### Search among crystals of space group R3m that contain carbon for a given formation energy

The question is which of 8 crystals of space group R3m that contain carbon reaches a formation energy of 0.6961 eV/atom, with a tolerance of 0.0400 eV/atom. Candidates are calculated individually with MACE-MPA-0 in MACE.

The following values of the volume per atom come from earlier calculations on the candidates.

| candidate | volume per atom (Å³) |
|---|---|
| NbCrSiC | 12.45 |
| ZrHfAl4C5 | 12.08 |
| GeSn2C2 | 17.02 |
| ZrTaSiC | 15.03 |
| Si3C | 14.67 |
| TiMoCN | 9.93 |
| TiWCN | 9.96 |
| TiCrCN | 8.75 |

The choice is guided by earlier results for crystals of space group R3m that contain carbon: a higher formation energy is mostly found where the volume per atom is larger.

1. The first calculation, for NbCrSiC, yields a formation energy of −0.2796 eV/atom.
2. Since the value is below the target, a crystal with a larger volume per atom is chosen next. This is GeSn2C2 (17.02 Å³), which gives 0.6884 eV/atom.

The value falls inside the tolerance. This is the crystal the search was for.